The biaxial strain in the (11-20) plane needed for a set in-plane stress of HfCo6Si2Ge4 (P-6m2)

Runs with MACE-MPA-0 in MACE are to find the biaxial strain in the (11-20) plane at which the in-plane stress of HfCo6Si2Ge4 (P-6m2) is 6.65 GPa, within 0.80 GPa. The settings are limited to -2, -1, +1 and +2 %.

The first setting, -2 %, gives -8.72 GPa. Because more stretching needs more tensile stress and the current value is too low, +1 % is tried next. It gives 3.70 GPa. A straight line through the last two results points to about +1.7 %. +2 % is the nearest setting and gives 7.00 GPa. That meets the target of 6.65 GPa within tolerance after three runs. Search complete.